Question: which of 14 crystals of space group C2/m has a minimum direct gap of 2.2 eV, within 0.2 eV? The minimum direct gap is calculated with r2SCAN in VASP 6.6.1, one candidate at a time. The candidates and their mean nearest-neighbour distance, taken from earlier calculations:

| candidate | mean nearest-neighbour distance (Å) |
|---|---|
| SrCaZn4P4 | 2.54 |
| ScTaPb2O6 | 2.13 |
| Sc2Sn2O7 | 1.97 |
| TiPtSn2Se8 | 2.56 |
| WPb2O5 | 1.99 |
| Mg3Zn2Be3S8 | 2.25 |
| YSc5N6 | 2.26 |
| Sc2Si2O7 | 1.71 |
| Cd2As2O7 | 1.79 |
| Cd8Se5S3 | 2.78 |
| LiN3 | 1.42 |
| Sc2Ge2O7 | 1.81 |
| Ca2HgC3N6 | 1.54 |
| Ba2TaBiO6 | 2.17 |

For crystals of space group C2/m, earlier results indicate that the minimum direct gap is mostly smaller when the mean nearest-neighbour distance is larger. This is used to select candidates.

Starting with WPb2O5 gives 3.5 eV. The result is too high. Mg3Zn2Be3S8, with a larger mean nearest-neighbour distance of 2.25 Å, follows and gives 2.3 eV. With a deviation from 2.2 eV inside the tolerance, this crystal is the one sought.